This exercise finds the pressure giving CaMg2Sb2 (P-3m1) a band gap of 1.25 eV, within 0.01 eV. All runs are HSE06@PBE calculations in GPAW 26.7.0. Before the calculations, each structure was relaxed using PBEsol. The choice of settings is limited to 0, 1, 2 and 3 GPa.

Starting at 0 GPa gives 1.33 eV. The first result, taken at an end of the range, was too high. This leaves only one direction open. Running with 2 GPa gives 1.24 eV. This falls within the tolerance. The search is complete after two runs. An interpolation between the runs places exactly 1.25 eV at about 1.78 GPa.